The question is which of 10 crystals of space group P4/mmm that contain sulfur has a formation energy of -1.41 eV/atom, within 0.05 eV/atom. The formation energy is calculated with SevenNet-l3i5 in SevenNet 0.13.0, one candidate at a time. From earlier calculations we already know the volume per atom of each candidate:

```
candidate	volume per atom (Å³)
Ca2ZnCdS4	21.35
Pb2SeS	28.57
RbLaTi2S6	22.18
BaHfSO2	18.38
MgCdS2	19.63
LaLuGa2S6	20.66
Sn4Se3S	27.08
Hg4Te2SeS	26.44
TlBiSeS	27.60
CaRuSO2	14.97
```

Among crystals of space group P4/mmm that contain sulfur, a larger volume per atom has mostly gone together with a higher formation energy in earlier results, and we can use that to pick candidates. Starting with BaHfSO2, the result is -2.72 eV/atom. Too low. A larger volume per atom should help, so Hg4Te2SeS is next, with a volume per atom of 26.44 Å³, and it gives 0.01 eV/atom. A linear estimate from the last two results suggests a volume per atom of about 22.25 Å³. Among those left, RbLaTi2S6 is closest with 22.18 Å³. Its result is -1.43 eV/atom. So this crystal is the one, found after three runs.